Which of 12 crystals that contain sodium has a formation energy of -0.669 eV/atom, within 0.090 eV/atom? We calculate the formation energy with PBEsol in VASP 6.6.1, one candidate at a time. For each candidate, the volume per atom is known from earlier calculations, as shown in the table.

\begin{tabular}{lrr}
\hline
candidate & structure & volume per atom (Å³) \\
\hline
Na3P & P6\_3/mmc & 22.96 \\
NaYPb2O6 & P4/mmm & 14.54 \\
NaYCu5Ir5 & Cmm2 & 15.48 \\
KNa5Au2O2 & I4/mmm & 20.28 \\
NaLi3Cr2O8 & C2/m & 11.46 \\
NaLuHf2O6 & Pmm2 & 13.35 \\
NaLiN2O6 & R-3 & 10.80 \\
Na4PdPtC4 & P-3m1 & 18.02 \\
NaCuHgTe2 & P-4m2 & 27.82 \\
NaLiMo2O6 & R32 & 10.91 \\
NaAgO & P-42m & 18.79 \\
Na2SO4 & Cmcm & 12.47 \\
\hline
\end{tabular}

To choose the next candidate, we use a trend seen in earlier results for crystals that contain sodium: those with a larger volume per atom mostly have a higher formation energy.

Starting with NaYPb2O6, we get a formation energy of -1.508 eV/atom. The result is below the target. We therefore pick a crystal with a larger volume per atom, NaAgO (18.79 Å³), and get -0.616 eV/atom. This lies within the tolerance of the target, so we have found our crystal.